Locating a crystal with a set band gap among crystals that contain aluminium

Which of 13 crystals that contain aluminium has a band gap of 2.8 eV, within 0.1 eV? The band gap is calculated with vdW-DF-cx in SIESTA, one candidate at a time. The structures used here were relaxed with PBEsol in advance. The candidates and their known mean atomic mass are as follows.

```json
[
  {"candidate": "Al4CuPt (P4/mmm)", "mean atomic mass (u)": 61.1},
  {"candidate": "Al2O3 (Pbcn)", "mean atomic mass (u)": 20.4},
  {"candidate": "Al3GaSe6 (R-3)", "mean atomic mass (u)": 62.4},
  {"candidate": "Zr5Al2C3 (R-3m)", "mean atomic mass (u)": 54.6},
  {"candidate": "ScZnAlO4 (R3m)", "mean atomic mass (u)": 28.8},
  {"candidate": "Al2S3 (Cc)", "mean atomic mass (u)": 30.0},
  {"candidate": "La2ScAlO6 (P4/mcc)", "mean atomic mass (u)": 44.6},
  {"candidate": "Al2GaInO6 (Cm)", "mean atomic mass (u)": 33.5},
  {"candidate": "AlGaCo2Cu2Ru2 (P4mm)", "mean atomic mass (u)": 68.0},
  {"candidate": "AlGaIn2N4 (Cm)", "mean atomic mass (u)": 47.8},
  {"candidate": "Al2GaInS6 (Cm)", "mean atomic mass (u)": 43.1},
  {"candidate": "Al2Te3 (Cc)", "mean atomic mass (u)": 87.4},
  {"candidate": "AlCoNiCu (P4mm)", "mean atomic mass (u)": 52.0}
]
```

Among crystals that contain aluminium, those with a higher mean atomic mass have mostly had a smaller band gap in earlier results, and the search uses this. Starting with Al2GaInS6 gives a band gap of 1.0 eV. The value falls short of the target, so the next candidate has a lower mean atomic mass. ScZnAlO4, at 28.8 u, gives 3.4 eV. Following a linear estimate, the target should lie at a mean atomic mass of about 32.4 u. No remaining crystal is closer to this than Al2GaInO6, at 33.5 u. Its result is 2.8 eV. This meets the target within the tolerance, so the search ends here with this crystal.